Which of 12 crystals of space group P4/mmm that contain bismuth has a volume per atom of 30.860 Å³, to within 0.900 Å³, is determined by calculating one candidate after another with r2SCAN in VASP 6.6.1. For all candidates, the mean atomic mass is available beforehand. The values are listed below.

```
candidate   mean atomic mass (u)
NaBiSe2                    97.48
TiAlBi2O6                  58.88
NaBiS2                     74.02
CaMg2BiN                   62.34
NaHf2BiO6                  68.49
CsLaBi2O7                  72.89
NaBiTe2                   121.79
LaGaBi2Br3                123.76
Cs2NaBiI6                 125.92
AuBi3                     205.98
La2AlBiO6                  60.98
RbRu2BiO6                  59.26
```

For crystals of space group P4/mmm that contain bismuth, a higher mean atomic mass has been found in earlier results to go mostly with a larger volume per atom, and the selection was guided accordingly. For NaHf2BiO6, the first candidate, the volume per atom is calculated to be 13.471 Å³. With the result below the target, Cs2NaBiI6 is selected next for its higher mean atomic mass of 125.92 u. This yields 47.695 Å³. Assuming a linear relation between the last two points, the target corresponds to a mean atomic mass of roughly 97.67 u. Among the candidates left, NaBiSe2 is closest at 97.48 u, and it yields 25.751 Å³. As the value falls short of the target, a candidate with a higher mean atomic mass is chosen, namely NaBiTe2 (121.79 u), which yields 31.726 Å³. This crystal is thus the one sought, and no further candidates were calculated. In total, four runs were made.